# Search among crystals of space group Pm that contain sulfur for a set formation energy

The aim is to find, among 15 crystals of space group Pm that contain sulfur, one with a formation energy of -0.433 eV/atom to within 0.030 eV/atom. Each candidate is calculated in turn with PBEsol in GPAW.

The table lists the mean nearest-neighbour distance for each candidate, taken from earlier calculations.

\begin{tabular}{lr}
\hline
candidate & mean nearest-neighbour distance (Å) \\
\hline
GeSnS2 & 2.4979 \\
CuSbS2O8 & 1.5820 \\
Cd10Te8SeS & 2.7251 \\
GeSnPb2Se2S2 & 2.6795 \\
Al2GaInS6 & 2.2660 \\
Ga4Tl4TeSe2S5 & 2.5587 \\
Cd4TeSeS2 & 2.5671 \\
Al2GaInSe2S4 & 2.3419 \\
MgZn3SeS3 & 2.3536 \\
CdPbS2O6 & 1.7317 \\
TaVS5 & 2.2865 \\
Ge6Te2Se3S & 2.6879 \\
Mg2Zn2Se3S & 2.4152 \\
Zn4TeSe2S & 2.4022 \\
Cu6MoSnS8 & 2.2657 \\
\hline
\end{tabular}

For crystals of space group Pm that contain sulfur, earlier results link a larger mean nearest-neighbour distance to a higher formation energy in most cases. Candidates are picked with this in mind.

1. The calculation for TaVS5, the first candidate, yields a formation energy of -0.556 eV/atom.
2. To raise the value, the next candidate has a larger mean nearest-neighbour distance. This is Mg2Zn2Se3S at 2.4152 Å, giving -0.978 eV/atom.
3. The result for Mg2Zn2Se3S moved away from the target, against the rule of thumb, so the mean nearest-neighbour distance is not all that counts. The search continues. Since the value is below the target, we turn to Cd10Te8SeS, with a larger mean nearest-neighbour distance of 2.7251 Å. It returns -0.403 eV/atom.

With this, the crystal that was looked for is found.